**Search for the shear strain between [110] and [001] at which ZnTe (zinc blende) reaches a set band gap**

Using VASP 6.6.1 with HSE06, I determine at which shear strain between [110] and [001] the band gap of ZnTe (zinc blende) is 2.083 eV, to within 0.006 eV. My calculations are restricted to the settings 0, +1.2, +2.4 and +3.6 %, so I cannot evaluate any value in between.

I start at 0 %. The result is 2.167 eV.

I began at the extreme setting of the range. That result was above the target, which leaves only the settings on one side. With +2.4 % I get 2.084 eV. With this the target is met, and I close the search after two runs.